# Which biaxial strain in the (0001) plane gives TaWSiC (R3m) the wanted Fermi velocity

Runs with LDA in the unnamed plane-wave code determine at which biaxial strain in the (0001) plane the Fermi velocity of TaWSiC (R3m) equals 4.030 ×10⁵ m/s, within 0.007 ×10⁵ m/s. All calculations use structures relaxed beforehand with PBE. For this question, the workflow performs runs at -2, -1, 0, +1 and +2 % and at no intermediate setting.

The first run, at -1 %, gives 4.155 ×10⁵ m/s. This is too high, and one run does not show which way to move, so the second run goes to 0 %. It gives 4.117 ×10⁵ m/s.

A straight line through the last two runs reaches the target at about +2.3 %. The nearest available setting is +2 %, which gives 4.029 ×10⁵ m/s. The result matches the target of 4.030 ×10⁵ m/s within the tolerance, and the search stops after three runs.